Calculations with LDA (VWN) in FLEUR MaX-R8.1 were used to find the biaxial strain in the (001) plane at which Mg2ZnCl6 (C2/m) has a band gap of 4.507 eV, within 0.020 eV. The crystal structures had been relaxed beforehand with a different method, PBE+D3(BJ). The calculations are limited to -2, -1, 0, +1 and +2 %.

The first run, at 0 %, gave 4.343 eV.

The value was too low, but one run cannot show the direction. We therefore ran a second calculation at +2 % and obtained 4.170 eV.

A linear estimate from the last two runs places the target near -1.9 %. We used the nearest available setting, -2 %, and obtained 4.494 eV.

This meets the tolerance. In total, the search required three runs.